We searched 8 crystals of space group Cm for one with a maximum zone-centre phonon frequency without LO shift of 976.78 cm⁻¹, within 30.00 cm⁻¹. Each candidate was calculated in turn with PET-OMat-S in UPET 0.3.1. For each candidate, the table gives the known mean atomic mass.

| candidate | mean atomic mass (u) |
|---|---|
| Ni3SiSn3 | 80 |
| Ta2NbPO10 | 46 |
| Al2In3As4P | 73 |
| Ta2NbAsO10 | 49 |
| Cu4AgRh | 77 |
| Zn5HgTe5S | 100 |
| Si4SnC5 | 29 |
| Zn3PbTe2SeS | 96 |

Among crystals of space group Cm, a higher mean atomic mass mostly goes with a lower maximum zone-centre phonon frequency without LO shift, according to earlier results. This trend guided the search. Zn3PbTe2SeS was calculated first. It gives 277.44 cm⁻¹. The value is too low. The next candidate, Ta2NbPO10, has a lower mean atomic mass of 46 u and gives 991.63 cm⁻¹. This is the crystal that was sought.